At which share of Te replaced by As does the lattice parameter c of MgCu2GeTe4 (I-42m) come to 11.9087 Å, within 0.0200 Å? This is determined by calculations with PET-OMAD-S in UPET. Runs can only be made at the following settings: 0, 5, 12.5 and 25 %.

The initial calculation is made at 25 % and returns 11.5940 Å. With 12.5 %, the next run gives 11.7173 Å. This follows from the first run, which used the outermost setting and returned a value that was too low, so only one side of the range was left to search. The change was in the right direction but too small, so 5 % is run next and gives 11.8140 Å. Correct direction, insufficient step. Continuing to 0 % gives 11.8966 Å. That meets the target of 11.9087 Å within the set tolerance, so no further runs are needed.